Finding the biaxial strain in the (100) plane that gives SiGe (Pmma) a chosen volume per atom

Here the task is to find the biaxial strain in the (100) plane that brings the volume per atom of SiGe (Pmma) to 20.8 Å³, with a tolerance of 0.1 Å³. The runs are done with rSCAN in VASP. My calculations are limited to the following settings: -3, -2, -1 and 0 %.

The first run, at 0 %, gives 21.4 Å³. Since the value is too high and stretching a crystal usually gives it more volume, I shift to -2 %. The result there is 20.8 Å³. The result lies within the tolerance of the target, so I am done after two runs.